This part looks for a crystal among 11 crystals that contain tin whose entropy at 298 K is 11.9 J/(K·mol of atoms), with a tolerance of 0.9 J/(K·mol of atoms). Candidates are calculated one after the other with r2SCAN, using VASP.

The following table shows the mean nearest-neighbour distance of the candidates, which is known from earlier calculations.

| candidate | mean nearest-neighbour distance (Å) |
|---|---|
| Ba2TiSnO6 (Fm-3m) | 2.17 |
| PtSnS4 (P2/m) | 2.42 |
| Si3SnO8 (Cmmm) | 1.80 |
| Si3Sn (Fmm2) | 2.42 |
| InNiSn (half-Heusler) | 2.67 |
| BeSnAs2 (I-42d) | 2.36 |
| SnO2 (Pa-3) | 2.08 |
| BeSnSb2 (I-42d) | 2.56 |
| HfSi2SnO8 (Cmmm) | 1.84 |
| Si7Sn (Amm2) | 2.38 |
| V2Sn (I4/mmm) | 2.64 |

The choice of candidates was guided by a trend seen in earlier results for crystals that contain tin: those with a larger mean nearest-neighbour distance mostly have a higher entropy at 298 K.

For the first candidate, BeSnAs2, the calculated entropy at 298 K is 28.9 J/(K·mol of atoms). Since the result is above the target, a crystal with a smaller mean nearest-neighbour distance is chosen next. This is Si3SnO8 (Cmmm), whose mean nearest-neighbour distance is 1.80 Å, and it gives 10.6 J/(K·mol of atoms). The last two results give a straight line. The target lies at a mean nearest-neighbour distance of about 1.84 Å. Of the candidates left, HfSi2SnO8 is closest (1.84 Å). It gives 14.0 J/(K·mol of atoms). At this point the search has to end. The results so far, read together with the rule we followed, point to a mean nearest-neighbour distance somewhere between 1.80 Å and 1.84 Å, but there is no candidate left to try in that interval. Of the three runs, the one for Si3SnO8 (Cmmm) came nearest, giving 10.6 J/(K·mol of atoms).